Among 10 crystals that contain copper, one is sought whose elastic constant C12 equals 146 GPa to within 4 GPa. Calculations with MACE-MPA-0 in MACE are made for a single candidate at a time. Earlier calculations give the following values of volume per atom for the candidates.

```
candidate  structure  volume per atom (Å³)
NiCu2Ir         P3m1                  12.6
AlCoCu          I4mm                  11.8
CuAgPtSn       F-43m                  16.9
AlCd2Cu5      I4/mmm                  14.3
TaCu5           R-3c                  13.1
Al4CoCuO8      F-43m                   9.8
Ca2CuAsO4     P4/mmm                  13.2
TiAlCu          P3m1                  15.1
AlCu2Ag      Heusler                  14.1
CuGeAsSe         R3m                  22.4
```

Previous results show a tendency, within crystals that contain copper, for a larger volume per atom to go with a lower elastic constant C12. This informs the order in which candidates are examined.

First to be calculated is AlCoCu, with an elastic constant C12 of 136 GPa. This is too low, so a crystal with a smaller volume per atom comes next: Al4CoCuO8, whose volume per atom is 9.8 Å³. It gives 143 GPa. That matches the target of 146 GPa to within tolerance, so this crystal is the one sought, found after two runs.